This search looks for the pressure at which the density of Ti3SiC2 (P6_3/mmc) comes to 4.547 g/cm³, to within 0.007 g/cm³. r2SCAN+rVV10 calculations, run in the unnamed plane-wave code. The available settings are 0, 1.5, 3 and 6 GPa, and no others can be run.

Run 1: 0 GPa, result 4.535 g/cm³.

Current result: too low. Because pressure raises the density, 3 GPa is the setting to try next. The run gives 4.603 g/cm³.

0 GPa and 3 GPa bracket the target. Run at 1.5 GPa gives 4.569 g/cm³.

Between 0 GPa and 1.5 GPa there is no further setting, and neither hits 4.547 g/cm³ within tolerance. Best result: 0 GPa, at 4.535 g/cm³. Interpolating linearly between the two gives about 0.5 GPa for the target.